Our question: at what pressure does the lattice parameter a of V4CN3 (P3m1) reach 3.0431 Å, within 0.0020 Å? We answer it with PBE calculations in VASP. The answer must come from the settings we can actually run. Those are 0, 1.5, 3 and 4.5 GPa, and only those.

Our starting point is 3 GPa. There the value is 3.0307 Å. Physics tells us that pressure usually shortens the lattice parameters. The value is too low, so we step to 1.5 GPa. The result is 3.0418 Å. That is within the tolerance, so the search ends.